At which biaxial strain in the (001) plane does the minimum direct gap of Si2GeN4 (P2_1/m) reach 3.949 eV, within 0.020 eV? This is determined by calculations with PBE in SIESTA. The structures used here were obtained beforehand by relaxation with PBEsol. No settings other than -3, -1.5, 0, +1.5 and +3 % were considered in the calculations.

At +1.5 %, the first run yields 3.776 eV. The result lies below the target. To find the direction, a second run is performed at +3 %, which yields 3.618 eV. By a linear estimate from the last two runs, the target lies at about -0.1 %. The run is made at the nearest available setting, 0 %, and gives 3.903 eV. The last step did not go far enough, although in the right direction. The next run is made at -1.5 %, yielding 3.987 eV. No setting met the tolerance. The target 3.949 eV lies between the results for the neighbouring settings -1.5 % and 0 %, but neither result falls within the tolerance. The closest result, 3.987 eV, was obtained with -1.5 %. A linear interpolation between the two results reaches the target at about -0.8 %.